A search was made for the strain along [1-100] under uniaxial stress that brought the band gap of AlGa2InO6 (R3) to 2.29 eV, within 0.01 eV, using calculations with PBE in Quantum ESPRESSO 7.5. The calculations were restricted to 0, +1, +2 and +3 %, and no other settings were available.

At +1 %, the initial calculation yielded 2.34 eV. The result exceeded the target. With only one run, the direction of change was not yet known, so a further run was made at +3 %, which gave 2.24 eV. A straight line through the last two results reached the target at about +2.0 %. The nearest available setting was +2 %, which gave 2.29 eV. This value satisfied the tolerance set for the target, and the search finished after three runs in total.